### Screening films with (110) faces for a given ionisation energy

Which of 10 films with (110) faces has an ionisation energy of 4.87 eV, within 0.10 eV? To answer this, the ionisation energy is computed with PBEsol, using the unnamed code, for one candidate at a time. From earlier calculations, the mean nearest-neighbour distance is known for every candidate. The values are shown below.

| candidate | crystal structure | film | mean nearest-neighbour distance (Å) |
|---|---|---|---|
| GaAlAs2(110) | I-42d | 18.0 Å | 2.442 |
| SiGeO4(110) | I4_1md | 8.6 Å | 1.767 |
| TiO2(110) | I4_1/amd | 6.7 Å | 1.840 |
| LaNbO4(110) | C2/c | 4.9 Å | 1.916 |
| HfO2(110) | P2_1/c | 3.6 Å | 1.977 |
| BaSrF4(110) | – | 8 Å, Ba at the surface | 2.480 |
| Mg3ZnO4(110) | P4/mmm | 10.6 Å | 2.098 |
| MgSiO3(110) | Cmcm | 10.3 Å | 1.805 |
| GeSe2(110) | Pa-3 | 9.6 Å | 2.441 |
| HfSiO4(110) | I4_1/amd | 9.3 Å | 1.717 |

The choice is guided by earlier results for films with (110) faces, in which a larger mean nearest-neighbour distance was mostly accompanied by a lower ionisation energy.

For the first candidate, HfO2(110), the calculated ionisation energy is 6.57 eV.

Since the result is above the target, a crystal with a larger mean nearest-neighbour distance is chosen next. This is GeSe2(110), whose mean nearest-neighbour distance is 2.441 Å, and its result is 4.55 eV.

This is too low, so the next candidate should have a smaller mean nearest-neighbour distance: Mg3ZnO4(110), with 2.098 Å. It gives 4.81 eV.

This crystal meets the target of 4.87 eV within the tolerance, and the search ends after three runs.